At which strain along [1-100] under uniaxial stress does the minimum direct gap of WMoSe2S2 (P-6m2) come to 0.702 eV, within 0.005 eV? Calculations with PBE+D3(BJ), run in GPAW 26.7.0, are used to find out. The settings open to calculation are limited to -1, -0.5, 0, +0.5 and +1 %.

The search begins at 0 %, which gives 0.674 eV. The result falls short of the target, and a second point is needed to see which way to go. At -0.5 % the value is 0.699 eV. The result is within the tolerance, and no further runs are needed.